Among 12 crystals of four elements, one with an effective electron mass of 0.114 mₑ within 0.010 mₑ is sought. PBE+D3 calculations in CP2K treat one candidate at a time.

Earlier calculations give the band gap of each candidate, listed below.

| candidate | band gap (eV) |
|---|---|
| Al2GaP2N (I-4m2) | 0.4 |
| Mg2Cd2Te3Se (C2) | 1.3 |
| Li2AlGaO4 (C2/m) | 4.6 |
| AlIn3SbP3 (R3m) | 0.3 |
| Li2GaInO4 (P-3m1) | 2.0 |
| CaMgCd2Cl8 (P2/m) | 3.7 |
| Zn3Cd5SeS7 (R3m) | 1.1 |
| AlGa2InO6 (R3) | 2.4 |
| Al3GaSb2As2 (Pm) | 0.4 |
| Mg4SiSnO8 (F-43m) | 3.0 |
| Bi3SbTe3Se3 (Cm) | 0.3 |
| Al4SbAsP2 (Pmm2) | 0.6 |

In earlier results for crystals of four elements, those whose band gap is larger mostly have a larger effective electron mass. The selection follows this rule, restricted to crystals of four elements. Starting with AlGa2InO6, the calculated effective electron mass is 0.236 mₑ. The next candidate, Zn3Cd5SeS7, has a smaller band gap of 1.1 eV and gives 0.126 mₑ. The result exceeds the target. Next is Al4SbAsP2, whose band gap is smaller at 0.6 eV, and it gives 0.275 mₑ. Contrary to the rule of thumb, Al4SbAsP2 moves the result away from the target, which shows that the band gap is not the only factor. The search continues. The next candidate, AlIn3SbP3, has a smaller band gap of 0.3 eV and gives 0.057 mₑ. The result falls short of the target. Next is Al2GaP2N, whose band gap is larger at 0.4 eV, and it gives 0.116 mₑ. This crystal is the one sought, and the search ends after five runs.